We searched for the biaxial strain in the (001) plane that brings the density of BaNaCeAsO6 (F-43m) to 5.92 g/cm³ within 0.02 g/cm³, calculating each setting with PBEsol in GPAW. Calculations are available only at -4.5, -3, -1.5 and 0 %, so the answer is limited to these settings.

At 0 %, the starting point, the result is 5.79 g/cm³. Given that stretching a crystal usually lowers its density, a value that is too low points toward -3 %, and the run there gave 6.04 g/cm³. From a straight line through the two latest points, the target should lie at about -1.6 %. The closest setting, -1.5 %, gives 5.92 g/cm³. That is close enough to the target, 5.92 g/cm³, and the search stops here after three runs.